### Which share of Se replaced by Te brings Ge2SeS (Pmc2_1) to the wanted mean nearest-neighbour distance?

At which share of Se replaced by Te does the mean nearest-neighbour distance of Ge2SeS (Pmc2_1) come to 2.527 Å, within 0.002 Å? We run rev-vdW-DF2 calculations in VASP to find out. We restrict the search to 0, 25, 50, 75 and 100 %, since the setup allows runs at these settings only.

We start at 50 % and get 2.507 Å. This is too low, and one run does not show which way to go, so we make a second run at 75 %. It gives 2.517 Å. We move in the right direction but fall short, so the next run is at 100 %, further on. It yields 2.528 Å. This falls within the tolerance, which completes the search in three runs.